**Picking a crystal by density from among crystals of space group P4/mmm**

Among 12 crystals of space group P4/mmm, we are looking for one with a density of 6.036 g/cm³, within 0.200 g/cm³. We compute the density for one crystal after another, using PBE in the unnamed code. The table below gives the mean atomic mass of each candidate, which we know in advance.

\begin{tabular}{lr}
\hline
candidate & mean atomic mass (u) \\
\hline
LaNiI & 108.17 \\
CuP & 47.26 \\
K2F & 32.40 \\
Ga5Mo & 74.09 \\
MgSc2C2 & 27.65 \\
MgW7 & 163.90 \\
HfH5 & 30.59 \\
Ta2PtS4 & 97.89 \\
RbNa & 54.23 \\
Ge2Sn & 87.99 \\
KAs2 & 62.98 \\
TiSeF2 & 41.21 \\
\hline
\end{tabular}

For crystals of space group P4/mmm, earlier results suggest that a higher mean atomic mass mostly goes with a higher density. That tells us which candidate to try.

Our first choice is TiSeF2, and we get 3.607 g/cm³.

With the value below the target, KAs2 is tried next for its higher mean atomic mass of 62.98 u. The result is 3.727 g/cm³.

As the result falls short of the target, Ge2Sn, with a higher mean atomic mass of 87.99 u, is calculated next and gives 5.968 g/cm³.

This result is close enough to 6.036 g/cm³, which makes it the crystal we were after.